Here the question is at what biaxial strain in its plane the ionisation energy of SnO (single layer) comes to 5.39 eV within 0.01 eV, and it is answered by PBEsol calculations run in VASP. Runs are restricted to 0, +1, +2 and +4 %.

The search begins at 0 %, where the result is 5.51 eV. The first run was made at one end of the available range, and its result was too high. Only settings on one side of it therefore remain, and the next run uses +1 %, which gives 5.45 eV. The linear estimate based on the last two runs is about +2.0 %. Running at the nearest available setting, +2 %, yields 5.38 eV. This lies within the tolerance, so the search ends here.